Searching point defects in crystals that contain sulfur for a wanted change in volume per atom

Among 16 point defects in crystals that contain sulfur, which one reaches a change in volume per atom of -0.4 % within 0.1 %? The change in volume per atom is calculated for a single candidate at a time, using PBE+D3(BJ) in VASP. Before starting, we gather the distances to the site's neighbours of the candidates from earlier calculations, as shown in the table below.

| candidate | crystal structure | defect | mean distance to neighbours (Å) |
|---|---|---|---|
| Sb2S3 | R-3m | 7.14% Pb, −0.5% biaxial strain in the (0001) plane | 2.9245 |
| MoS2 | P6_3/mmc | P-doped, +1% biaxial strain in the (0001) plane, cell of 24 atoms | 2.4123 |
| HfTiSe2S2 | Pm | P-doped, cell of 24 atoms | 2.4875 |
| NbMoSe2S2 | P3m1 | As-doped, −0.8% biaxial strain in the (0001) plane, cell of 24 atoms | 2.5469 |
| NbMoS4 | P-6m2 | As-doped, cell of 24 atoms | 2.6418 |
| Al2SeS | P-6m2 | Zn-doped, cell of 32 atoms | 2.4002 |
| Ga4Se3S | P3m1 | Sb-doped, cell of 32 atoms | 2.6116 |
| W2SeS3 | P-6m2 | 25% Cl | 2.5860 |
| Hf2SeS3 | P3m1 | Nb-doped, −1.5% biaxial strain in the (0001) plane, cell of 24 atoms | 2.4962 |
| TaW3SeS7 | P3m1 | 14.3% P | 2.5209 |
| HfSeS | P2/m | Nb-doped, −3% biaxial strain in the (100) plane, cell of 24 atoms | 2.5156 |
| VW2MoS8 | P3m1 | 3.12% Sb | 2.7667 |
| TiSnSeS3 | P3m1 | P-doped, cell of 24 atoms | 2.4556 |
| Ga4In4Se7S | P3m1 | 8.33% Zn | 2.4497 |
| Mo4Te2SeS5 | P3m1 | 25% Bi | 2.7097 |
| TaInSe2S2 | Pm | Ti-doped, cell of 24 atoms | 2.4907 |

Within point defects in crystals that contain sulfur, earlier results show the distances to the site's neighbours and changes in volume per atom mostly rising together, with a larger distance to the site's neighbours usually meaning a larger change in volume per atom. This is what guides our choice.

1. The first candidate is VW2MoS8 with 3.12% Sb, and its change in volume per atom comes out as 1.1 %.
2. That is too high, so next comes a crystal with a smaller distance to the site's neighbours: Mo4Te2SeS5 with 25% Bi, whose distance to the site's neighbours is 2.7097 Å. It gives 8.4 %.
3. The rule of thumb fails for Mo4Te2SeS5 with 25% Bi, whose result lies further from the target. So the distance to the site's neighbours is not all that counts. We continue. To bring the result down, we choose Zn-doped Al2SeS, whose distance to the site's neighbours is smaller at 2.4002 Å. The calculation gives -1.4 %.
4. A linear estimate from the last two results places the target near a distance to the site's neighbours of 2.4318 Å. The closest remaining candidate is Ga4In4Se7S with 8.33% Zn, at 2.4497 Å, which gives -1.3 %.
5. The value is too low. Nb-doped Hf2SeS3 has a larger distance to the site's neighbours, namely 2.4962 Å, so it comes next, giving -0.6 %.
6. The straight line through the last two results meets the target at a distance to the site's neighbours of about 2.5095 Å, so Nb-doped HfSeS, with 2.5156 Å, comes next. It gives -0.4 %.

Its value matches the target of -0.4 % within the tolerance, so this is the crystal the search was meant to find.